The task is to find the thickness of a film with (110) faces at which AlN (zinc blende) has an electron affinity of 2.936 eV, within 0.020 eV, using PBE calculations in the unnamed plane-wave code. Not every setting is open to calculation. Runs can be carried out at 6.2, 9.3, 12.4 and 15.6 Å only.

The search opens at 9.3 Å, with a result of 3.082 eV. This lies above the target. A second run at 6.2 Å is needed to find the direction, and it gives 3.269 eV. The last step went the wrong way, so the next run is on the other side, at 12.4 Å. It gives 2.984 eV. That was a move in the right direction, only too short. A run further on, at 15.6 Å, yields 2.930 eV. That meets the target within the tolerance, so no further runs are needed.